### The mean nearest-neighbour distance of PtTeSe (single layer) and the share of Se replaced by S that delivers it

We set out to find which share of Se replaced by S gives PtTeSe (single layer) a mean nearest-neighbour distance of 2.5290 Å, within 0.0040 Å, by calculating with PBEsol in VASP 6.6.1. The choice is limited, as the calculations can be carried out only at 0, 25, 50, 75 and 100 %.

At 0 %, the starting point, the result is 2.5783 Å. The search began at an extreme setting, and the result came out too high. That leaves settings on one side only. Trying 25 % next gives 2.5401 Å.

The direction was right but the step too short, so the next run goes further, to 50 %, and yields 2.5224 Å. No setting meets the target of 2.5290 Å. It lies between the values for the adjacent settings 25 % and 50 %, and both fall outside the tolerance. 50 % comes closest, with 2.5224 Å. A simple linear interpolation puts the crossing point at around 41 %.

Here, for completeness, are all the calculations in the order they were done.

```
share replaced (%),mean nearest-neighbour distance (Å)
0,2.5783
25,2.5401
50,2.5224
```